**Tuning the minimum direct gap of ZnBeGe2N4 (I-4) by pressure**

We want to find the pressure at which ZnBeGe2N4 (I-4) has a minimum direct gap of 3.04 eV, to within 0.01 eV. The calculations are done with r2SCAN in the unnamed plane-wave code. Each run must use one of the settings 0, 1.5, 3 and 4.5 GPa. Other settings are not available.

At 1.5 GPa, the first calculation gives 2.95 eV. The value is below the target. A single run does not show the direction, so we try 3 GPa next and obtain 2.99 eV.

The last two runs, joined by a straight line, point to roughly 4.9 GPa. At 4.5 GPa, the nearest setting available, the result is 3.04 eV. That is close enough to the target, and no further run is needed.